# Which of the crystals of space group Pm-3m has the density of states near the Fermi level we want

Among 12 crystals of space group Pm-3m, which one has a density of states near the Fermi level of 0.74 states/eV per atom, within 0.03 states/eV per atom? We calculate the density of states near the Fermi level one candidate at a time with PBE in GPAW. Here is the mean nearest-neighbour distance for each candidate, taken from earlier calculations:

```
candidate  mean nearest-neighbour distance (Å)
Cr3AlN                                    2.07
MgNi3C                                    2.07
V4C                                       2.15
Sc3SnC                                    2.45
Cr3InN                                    2.12
Zr3TiN4                                   2.26
Hf3TiN4                                   2.25
Sb                                        3.11
Ti3InC                                    2.30
LaRh3B                                    2.32
Ge                                        2.71
Cr3GaN                                    2.07
```

Among earlier results for crystals of space group Pm-3m, those with a larger mean nearest-neighbour distance mostly have a lower density of states near the Fermi level, so that is what guides the choice here.

Our first pick is Cr3GaN. It comes out at 1.05 states/eV per atom.

The result is too high, so a crystal with a larger mean nearest-neighbour distance comes next: LaRh3B, with a mean nearest-neighbour distance of 2.32 Å. It gives 0.75 states/eV per atom.

With that result, close to 0.74 states/eV per atom, this crystal is the one the search was looking for.